To locate the strain along [100] under uniaxial stress that brings the uniaxial stress of VWO4 (Cmmm) to 12.0 GPa (tolerance 1.0 GPa), we carried out a series of PBE calculations with VASP. Calculations are available only at the following settings: -2.4, -1.2, +1.2 and +2.4 %.

The first setting, −1.2 %, gives a value of −6.1 GPa. Because more stretching needs more tensile stress, a value that is too low indicates on which side the target lies. The next run was therefore made at +1.2 % and yielded 6.0 GPa.

From a linear estimate based on the last two runs, the target should be reached near +2.4 %. The run at +2.4 %, the nearest available setting, gives 11.7 GPa. This lies within the tolerance of the target value, and the search therefore stops here.

The complete set of runs is given in the following table, ordered as they were performed.

\begin{tabular}{lr}
\hline
strain (\%) & uniaxial stress (GPa) \\
\hline
-1.2 & -6.1 \\
1.2 & 6.0 \\
2.4 & 11.7 \\
\hline
\end{tabular}